We look for the biaxial strain in the (0001) plane that gives Ba2N (R-3m) a mean nearest-neighbour distance of 2.75 Å, within 0.01 Å, using PBEsol calculations in the unnamed plane-wave code. The available runs cover 0, +1, +2 and +3 % and nothing in between.

At 0 %, the first calculation yields 2.71 Å. The value so far is too low. Since stretching a crystal usually moves its atoms apart, the next setting to try is +2 %, which gives 2.73 Å. The last step was in the right direction but too small. Pushing on to +3 % gives 2.75 Å. This lies close enough to the target to end the search.